I want the volume per atom of FeAsCl (Pmn2_1) to come to 15.3 Å³, within 0.1 Å³, and I search for the pressure that achieves this with PBEsol calculations in VASP. Keep in mind that the calculations cover just 0, 2.5, 5 and 7.5 GPa. Values in between were not computed.

I start at 0 GPa and get 15.7 Å³. The current result is too high. I use the fact that pressure lowers the volume per atom to choose the side, and run 2.5 GPa. The result is 15.3 Å³. This is within the tolerance of the target, so I stop here after two runs.